This section searches 13 crystals that contain selenium for one whose minimum direct gap is 0.388 eV, within 0.040 eV. Each candidate is calculated in turn with r2SCAN+D3(BJ) in VASP. The calculations start from structures that had been relaxed beforehand with PBE+D3(BJ). The table below gives the known mean atomic mass of each candidate.

| candidate | mean atomic mass (u) |
|---|---|
| BiSbTeSe2 (R3m) | 123.26 |
| Sn2SeS3 (Pmn2_1) | 68.76 |
| GaSe (P6_3mc) | 74.35 |
| Sn3Se2S4 (C2/m) | 71.37 |
| Bi4Te3Se3 (P2/m) | 145.56 |
| SnSeS (P1) | 76.58 |
| Bi3SbTe3Se3 (Pm) | 136.84 |
| AlAuSe2 (Pmn2_1) | 95.47 |
| Bi2Sb2Se3S3 (R3m) | 99.46 |
| Sb2As2Te3Se3 (Pm) | 101.31 |
| Ga3InTe2Se2 (P3m1) | 92.14 |
| BiSbSe3 (C2/m) | 113.53 |
| Sn2SeS3 (P2_1/m) | 68.76 |

Since earlier results for crystals that contain selenium show that those with a higher mean atomic mass mostly have a smaller minimum direct gap, the mean atomic mass of each candidate offered a guide to where its minimum direct gap would lie.

The first candidate is Bi2Sb2Se3S3, and its minimum direct gap comes out as 0.507 eV. The result lies above the target. The next candidate therefore has a higher mean atomic mass: Sb2As2Te3Se3, at 101.31 u, which gives 0.445 eV. This is too high, so a crystal with a higher mean atomic mass is next: BiSbTeSe2, whose mean atomic mass is 123.26 u. It gives 0.568 eV. With BiSbTeSe2, the result moved in the wrong direction, so the mean atomic mass does not fully determine the outcome. The search continues from here. With the value too high, a candidate with a higher mean atomic mass follows. Bi3SbTe3Se3, whose mean atomic mass is 136.84 u, gives 0.568 eV. The result is too high. Turning to a higher mean atomic mass, the next candidate is Bi4Te3Se3 (145.56 u), which gives 0.415 eV. With this, the search has found the crystal it was looking for after five runs.